The task is to find the pressure at which Mg2ZnCdO4 (R3m) has a minimum direct gap of 1.383 eV, within 0.005 eV. I use revTPSS in VASP 6.6.1 for the calculations. Before these calculations, I relaxed the crystal structures with a different method, PBE. Runs are available at 0, 1.5, 3 and 4.5 GPa and at no other setting.

The first calculation is at 0 GPa. It gives 1.346 eV.

Too low on the first run, at a setting that cannot be pushed further: so the remaining candidates all lie on one side. The next run uses 1.5 GPa and gives 1.380 eV.

That is close enough to 1.383 eV, and the search ends.